### Biaxial strain in the (001) plane as a means of setting the density of AgCl (rock salt)

For AgCl (rock salt), the question is which biaxial strain in the (001) plane brings the density to 5.979 g/cm³, within 0.006 g/cm³. This is answered by calculations with PBEsol+D3(BJ) in SIESTA. Runs are limited to -0.5, 0, +0.5 and +1 %, and no intermediate settings are available.

The first run, at 0 %, gives 6.048 g/cm³.

So far the value is too high. It is known that stretching a crystal usually lowers its density. The search therefore moves to +1 %, which gives 5.975 g/cm³. This lies within the tolerance, and the search is complete after two runs in total.